Among 15 crystals that contain niobium, we look for one with a formation energy of -2.391 eV/atom within 0.100 eV/atom. The formation energy is calculated for one candidate at a time with PBEsol in VASP. The mean nearest-neighbour distance of each candidate is known from earlier calculations. The values are listed below.

| candidate | mean nearest-neighbour distance (Å) |
|---|---|
| YNbO4 (P-1) | 1.981 |
| HfTiNb2O8 (Cm) | 1.974 |
| NbNiSi2 (I-4m2) | 2.498 |
| KNaNb2O6 (P4/mmm) | 2.145 |
| Nb4Al2CN (P-3m1) | 2.332 |
| Ta2NbVO10 (Cm) | 1.859 |
| TiNbMoC2 (R3m) | 2.117 |
| Zr3HfNb2N6 (P3m1) | 2.232 |
| NbV2WO8 (Cmm2) | 1.937 |
| Rb2TaNbO6 (Pm) | 2.102 |
| Nb2VN3 (C2/m) | 2.106 |
| HfTaNbC3 (Imm2) | 2.235 |
| K2NbVO6 (P4/mmm) | 2.075 |
| Nb8GaNi2Si (P422) | 2.547 |
| LuNbO4 (Cmmm) | 2.010 |

Earlier results for crystals that contain niobium show that those with a larger mean nearest-neighbour distance mostly have a higher formation energy. This guides the choice among the candidates.

The first calculation, for HfTaNbC3, gives -0.805 eV/atom. Since the value is too high, NbV2WO8 is taken next for its smaller mean nearest-neighbour distance of 1.937 Å. The result is -2.438 eV/atom. This value is within the tolerance. The search ends with this crystal, after two runs.